# The band gap of crystals of space group Pm and the search for a target value

The task was to find which of 10 crystals of space group Pm had a band gap of 3.175 eV, within 0.100 eV. The band gap was calculated with HSE06 in the unnamed code for one candidate at a time. The atomic positions and cell shapes came from an earlier relaxation with r2SCAN.

For all candidates, the mean atomic mass was already available, as shown in the table.

| candidate | mean atomic mass (u) |
|---|---|
| TaNbBi2O10 | 60.84 |
| Si5SnAs8 | 61.32 |
| HfWO5 | 63.19 |
| TaNbSb2O10 | 48.38 |
| Ge2SnN4 | 45.71 |
| HfTi2VO8 | 37.76 |
| PdPt3Si4 | 100.50 |
| TaNbP2O10 | 35.41 |
| TaNbAs2O10 | 41.69 |
| Al3GaSb2AsP | 62.51 |

Earlier results showed a trend for crystals of space group Pm: those with a higher mean atomic mass mostly had a smaller band gap. This guided which candidate was tried.

1. The first candidate was TaNbBi2O10, with a calculated band gap of 1.055 eV.
2. To bring the value up, a candidate with a lower mean atomic mass was needed. The choice was HfTi2VO8, at 37.76 u, and its result was 2.870 eV.
3. The value was too low. The next candidate therefore had a lower mean atomic mass: TaNbP2O10, with 35.41 u, which gave 3.501 eV.

After three runs, the search ended without a match. Based on the results so far and the rule that guided the search, the wanted crystal should have had a mean atomic mass between 35.41 u and 37.76 u, but none of the untried candidates fell in that range. The closest result was that of HfTi2VO8, at 2.870 eV.